Calculations with HSE06 in VASP are used to find out which biaxial strain in the (0001) plane brings the band gap of Li8GeO6 (R-3) to 5.87 eV, to within 0.02 eV. The crystal structures used here had been relaxed beforehand with a different method, PBEsol. No settings other than -0.8, 0, +0.8 and +1.6 % can be used in the calculations.

Starting at 0 %, the calculated value is 6.02 eV. This is higher than the target. To see which direction helps, a second run is made at +0.8 %, with a result of 5.93 eV. The last two results suggest, using a straight line, that the target lies at about +1.33 %. The run at +1.6 %, the nearest available setting, gives 5.84 eV. The target of 5.87 eV lies between the results for +0.8 % and +1.6 %, which are neighbouring settings, but neither result is within the tolerance. The closest is +1.6 %, with 5.84 eV. A straight line between the two results reaches the target at about +1.33 %.